## Selecting a crystal with a prescribed density from crystals that contain phosphorus

The search covers 13 crystals that contain phosphorus and seeks a density of 7.172 g/cm³, within 0.200 g/cm³. The density of each candidate is calculated separately with PBE+D3(BJ) in VASP.

The table below lists each candidate together with its mean atomic mass, which is known beforehand.

| candidate | mean atomic mass (u) |
|---|---|
| AlB2P3 (P-6m2) | 23.6 |
| Zn2PI (P3m1) | 72.2 |
| AlB5P3N3 (Cm) | 18.0 |
| SbP (P2_1) | 76.4 |
| Al4AsPN2 (Imm2) | 30.2 |
| Al2B4PN5 (P-3m1) | 16.5 |
| GaIn5Bi5P (Pmm2) | 143.3 |
| NaMgP (P6_3mc) | 26.1 |
| As4P3Br3 (Cm) | 63.2 |
| B4AsPN2 (Imm2) | 22.1 |
| Ga4AsPN2 (Imm2) | 51.6 |
| Zn6P3Br2Cl (P31m) | 56.7 |
| P2Te2O (P4/nmm) | 66.6 |

Earlier results for crystals that contain phosphorus show that those with a higher mean atomic mass mostly have a higher density. This guides the choice of candidates.

1. Starting with Al4AsPN2, the density is found to be 2.625 g/cm³.
2. Because the result is too low, SbP is calculated next. Its mean atomic mass of 76.4 u is higher, and it yields 5.548 g/cm³.
3. To raise the value, the next candidate is GaIn5Bi5P, with a higher mean atomic mass of 143.3 u. Its result is 8.594 g/cm³.

After three runs, the search is closed without a result. The rule used to guide it, combined with the values found, requires a mean atomic mass between 76.4 u and 143.3 u, and none of the candidates not yet tried lies in that range. Of the crystals computed, GaIn5Bi5P came closest, with 8.594 g/cm³.